Which of 10 crystals that contain yttrium has an effective electron mass of 0.329 mₑ, to within 0.030 mₑ? The effective electron mass is calculated with PBE in VASP 6.6.1, one candidate at a time. Relaxation of the structures was done first, with PBEsol. Each candidate has a known band gap from earlier calculations. They are as follows.

```
candidate    structure  band gap (eV)
YSc2In2N5          R3m            0.7
YScO3             P3m1            3.7
Y2Sc4GaInN8       Fmm2            0.7
Y2Si2O7           C2/m            5.0
Y4Sc2GaInN8         Cm            0.8
YSc2AlN4         I-4m2            0.4
YOF               R-3m            5.1
LaYAl2O6         I-42m            3.7
YInO3              R3c            2.8
Y2ScGaN4          C2/m            0.6
```

In earlier results for crystals that contain yttrium, the effective electron mass was mostly larger where the band gap was larger. This rule, limited to crystals that contain yttrium, informs the selection.

Starting with Y2Sc4GaInN8, the result is 0.280 mₑ. Since the value is too low, Y4Sc2GaInN8 is chosen for its larger band gap of 0.8 eV. Its result is 0.315 mₑ. That result meets the target of 0.329 mₑ, and the search stops after two runs.